The aim here is to find, among 10 crystals that contain potassium, one with a density of 4.241 g/cm³ to within 0.100 g/cm³. Each candidate gets its own PET-OMat-S calculation in UPET 0.3.1, one after the other.

The table gives the known mean atomic mass of each candidate.

```
candidate           structure  mean atomic mass (u)
KMgAs                  P4/nmm                  46.1
KBiP2Se6                 P2_1                  78.4
KMg7                    P-6m2                  26.2
KNbH3        cubic perovskite                  27.0
RbK3Se2Br12             P-4m2                  73.3
K3Ag3As2                 R-3m                  73.8
K6InAuS4                  R-3                  56.2
KC                   I4_1/acd                  25.6
K4ZnAsP                   R3m                  46.8
K3Au3Bi2                P-6m2                 140.8
```

Earlier results for crystals that contain potassium show that those with a higher mean atomic mass mostly have a higher density. We use this to guide the choice. We began with K4ZnAsP, whose density comes out at 2.144 g/cm³. The value is too low, so we went for KBiP2Se6, which has a higher mean atomic mass of 78.4 u. It gives 4.450 g/cm³. From the last two points, a straight line suggests a mean atomic mass of about 75.5 u. We picked K3Ag3As2, the closest remaining candidate at 73.8 u, and got 4.230 g/cm³. That matches the target of 4.241 g/cm³, so this crystal is our answer and the search is done.